A worked example: the band gap of CsRbCl2 (P4/mmm) as a function of the biaxial strain in the (001) plane

Here we want to know what biaxial strain in the (001) plane brings the band gap of CsRbCl2 (P4/mmm) to 4.79 eV, within a tolerance of 0.01 eV. Each step is a calculation with PBE+D3(BJ) using Quantum ESPRESSO. For the geometry, the structures were taken as relaxed earlier with PBE. Keep in mind that runs can only be done at the following settings: -1, 0, +1 and +2 %.

To begin, a run at 0 % yields 4.89 eV. That is too high. With only one run, we do not yet know which way to go, so a second run is made at -1 %. It gives 4.95 eV. Next, we draw a straight line through the last two points. It meets the target near +1.7 %, so we run at +2 %, the closest setting, and get 4.68 eV. A straight line through the last two runs reaches the target at about +0.8 %. The nearest available setting is +1 %, which gives 4.79 eV. Here the result matches the target of 4.79 eV within the tolerance, and the search ends.